## Picking a crystal with a given maximum zone-centre phonon frequency without LO shift from crystals of space group P-6m2

Using MACE-MPA-0 in MACE, we calculate the maximum zone-centre phonon frequency without LO shift of 12 crystals of space group P-6m2 one by one until one comes within 20.0 cm⁻¹ of 169.8 cm⁻¹. Earlier calculations give the mean nearest-neighbour distance for each candidate:

```
candidate,mean nearest-neighbour distance (Å)
Al4AsPO3,2.21
FeBC,1.87
W3Mo5N8,2.16
Lu2GaInO6,2.07
CdAu2Pt2Ge,2.73
Zn4Bi3Sb,2.79
Ru4SiGe,2.50
ZrNbN2,2.24
Y2AgAuO4,2.12
ZrVN2,2.15
ZrTaN2,2.23
Ca6InAg,3.49
```

To choose among the candidates, we lean on earlier results for crystals of space group P-6m2. In those, a larger mean nearest-neighbour distance mostly came with a lower maximum zone-centre phonon frequency without LO shift.

The first candidate is Ru4SiGe, and its maximum zone-centre phonon frequency without LO shift comes out as 309.5 cm⁻¹. That is too high. The next candidate, Zn4Bi3Sb, has a larger mean nearest-neighbour distance (2.79 Å) and gives 166.8 cm⁻¹. This one is close enough to 169.8 cm⁻¹: Zn4Bi3Sb gives 166.8 cm⁻¹. That makes two runs altogether.